The question here is which of 12 arsenic-doped crystals that contain selenium has a substitution energy of 2.6 eV, within 0.1 eV. The substitution energy is calculated one candidate at a time with PBE in the unnamed plane-wave code. From previous calculations, the change in volume per atom is known for all of the candidates. These values are collected in the table.

\begin{tabular}{lrrr}
\hline
candidate & crystal structure & defect & change in volume (\%) \\
\hline
Cd2SeS & Pm & As-doped, cell of 32 atoms & -0.11 \\
Sb4Te4SeS & P1 & As-doped, cell of 30 atoms & -3.45 \\
Zn3Cd8HgSe10S2 & P1 & As-doped, cell of 24 atoms & -0.25 \\
Mg2Zn3SnSe3S3 & P31m & As-doped, cell of 36 atoms & -0.56 \\
CdSe & wurtzite & As-doped, cell of 36 atoms & -0.11 \\
Sn4TeSe2S5 & Cm & As-doped, cell of 24 atoms & -1.26 \\
Zn3Cd3Se2S4 & P3m1 & As-doped, cell of 36 atoms & 0.67 \\
PbSe & rock salt & As-doped, cell of 32 atoms & -0.75 \\
Cd5Te4Se & R3m & As-doped, cell of 40 atoms & -1.16 \\
Mg4TeSe3 & R3m & As-doped, −3\% biaxial strain in the (0001) plane, cell of 32 atoms & 0.70 \\
Ga4FeAgSe8 & C2 & As-doped, cell of 28 atoms & -0.71 \\
ZnCd3SeS3 & Pmm2 & As-doped, cell of 32 atoms & 0.79 \\
\hline
\end{tabular}

Previous results for arsenic-doped crystals that contain selenium indicate that the substitution energy is mostly higher where the change in volume per atom is larger. This relation guided the search. The first calculation is for As-doped Sb4Te4SeS and gives 0.6 eV. The result lies below the target, so As-doped Mg4TeSe3 is tried next, as its change in volume per atom is larger (0.70 %). It gives 2.6 eV. This result is close enough to the target of 2.6 eV, so the search ends with this crystal after two runs.